At which biaxial strain in the (0001) plane does the in-plane stress of Cr4AlGaC2 (P-6m2) reach 1.7 GPa, within 0.4 GPa? Calculations with PBE in VASP answer this. The choice is limited to -1, -0.5, +0.5 and +1 %, since runs are possible only there.

A first run at -1 % yields -3.8 GPa. -0.5 % comes next and gives -1.8 GPa. It was chosen because the value so far is too low and more stretching needs more tensile stress. By a straight line through the last two points the target lies at about +0.38 %. The run at +0.5 %, nearest to it, gives 1.7 GPa. That is close enough to 1.7 GPa. The search needed three runs in all.

The complete set of runs, in chronological order, is given in the table.

| strain (%) | in-plane stress (GPa) |
|---|---|
| -1 | -3.8 |
| -0.5 | -1.8 |
| 0.5 | 1.7 |